Searching crystals that contain scandium for a chosen maximum zone-centre phonon frequency without LO shift

We search 11 crystals that contain scandium for one with a maximum zone-centre phonon frequency without LO shift of 750.0 cm⁻¹, within 20.0 cm⁻¹. One candidate at a time is calculated with SevenNet-l3i5 in SevenNet 0.13.0.

Earlier calculations give the volume per atom of each candidate, as listed below.

| candidate | structure | volume per atom (Å³) |
|---|---|---|
| Sc2AlInN4 | P2/m | 11.3 |
| Sc2CO | R3m | 14.8 |
| Rb6ScAlO6 | Cm | 21.6 |
| Ba2Sc2As2C | P-6m2 | 26.9 |
| Ho3ScN4 | Pm-3m | 13.9 |
| ScInO3 | I4/mcm | 13.0 |
| LaScGa2O6 | I-42m | 11.3 |
| Sc3Ti2N3O4 | Immm | 11.3 |
| Sc2AlSb3 | P-6m2 | 25.8 |
| ScNbO4 | P2_1 | 11.3 |
| KScZr2O6 | Amm2 | 14.6 |

Earlier results for crystals that contain scandium show that those with a larger volume per atom mostly have a lower maximum zone-centre phonon frequency without LO shift. This rule guides the choice of the next candidate. We start with Rb6ScAlO6, which gives 667.9 cm⁻¹. This is too low, so the next candidate should have a smaller volume per atom. We take Sc2CO, whose volume per atom is 14.8 Å³. It gives 689.8 cm⁻¹. Too low. Following the rule of thumb, we pick ScInO3, with a smaller volume per atom of 13.0 Å³. The result is 929.7 cm⁻¹. Linear estimate from the last two results: volume per atom about 14.3 Å³. The nearest remaining candidate, KScZr2O6 at 14.6 Å³, gives 758.8 cm⁻¹. No further crystals need to be checked, because this result is within the tolerance. This crystal is the one that was looked for.